Question: which of these 14 antimony-doped crystals reaches a substitution energy of 2.7 eV, within 0.2 eV? I answer it by calculating candidates one by one with r2SCAN in VASP 6.6.1. I start from the changes in volume per atom found in earlier calculations, listed here for each candidate.

| candidate | crystal structure | defect | change in volume (%) |
|---|---|---|---|
| MgHgTeSe | R3m | Sb-doped, cell of 32 atoms | -0.560 |
| AuSnBi | P3m1 | Sb-doped, cell of 27 atoms | -0.216 |
| InAuTe2 | R3m | Sb-doped, cell of 28 atoms | 0.285 |
| VRuCN | P3m1 | Sb-doped, cell of 32 atoms | 3.309 |
| Al4SeC2S | I-4 | Sb-doped, cell of 64 atoms | 0.996 |
| Mg2Hg2SeS3 | Fmm2 | Sb-doped, cell of 32 atoms | 2.280 |
| Ru | hcp | Sb-doped, cell of 36 atoms | 1.245 |
| GeC | R3m | Sb-doped, cell of 30 atoms | 2.490 |
| CdSiP2 | I-42d | Sb-doped, cell of 32 atoms | 3.109 |
| MoSn3S8 | R-3m | Sb-doped, cell of 24 atoms | 0.656 |
| Ge4SnC | P3m1 | Sb-doped, cell of 24 atoms | 1.139 |
| FeSi | CsCl type | Sb-doped, cell of 32 atoms | 3.207 |
| Zn2TeSe | P-4m2 | Sb-doped, cell of 32 atoms | 1.161 |
| TiSi4C5 | R3m | Sb-doped, cell of 40 atoms | 2.379 |

Earlier results for antimony-doped crystals show that those with a larger change in volume per atom mostly have a higher substitution energy. I use this to choose the next candidate. I begin with Sb-doped MgHgTeSe and get a substitution energy of 1.1 eV. Since that falls short, I pick Sb-doped MoSn3S8, with the larger change in volume per atom of 0.656 %. Its result is 0.3 eV. This is against the rule of thumb: Sb-doped MoSn3S8 lies further from the target. Other factors besides the change in volume per atom matter, so I keep searching. Since that falls short, I pick Sb-doped Mg2Hg2SeS3, with the larger change in volume per atom of 2.280 %. Its result is 2.7 eV. With this I have found the crystal for the target of 2.7 eV after three runs.